At what thickness of a film with (110) faces does the mean nearest-neighbour distance of Li2O (antifluorite) come to 1.9594 Å, to within 0.0010 Å? I looked for it with rigid-ion Morse, run in LAMMPS. The runs are limited to 4.9, 8.2, 11.5 and 14.7 Å.

The first run, at 11.5 Å, gives 1.9789 Å. That lies above the target. A second run at 8.2 Å was needed to find the direction. It gives 1.9712 Å. The change went the right way but fell short. Going on to 4.9 Å gives 1.9599 Å. That is within the tolerance, so the search stops here.

Below are all the runs I just described, in the order they were made.

```
thickness (Å)	mean nearest-neighbour distance (Å)
11.5	1.9789
8.2	1.9712
4.9	1.9599
```